Using PySCF 2.15.1 with LDA, we looked for the biaxial strain in the (0001) plane at which WMoN2 (P-3m1) attains a Fermi velocity of 7.668 ×10⁵ m/s, accepting results within 0.008 ×10⁵ m/s. The geometries used throughout were relaxed beforehand with PBEsol, a different method from the one used for the properties. Runs are available at -1, -0.5, 0, +0.5 and +1 % and at no other settings.

At +0.5 %, the starting point, the result is 7.619 ×10⁵ m/s. This is too low. We needed a second point to see which direction helps and chose 0 %, which gives 7.665 ×10⁵ m/s. That result lies within the tolerance, and no further runs were needed. The search took two runs in total.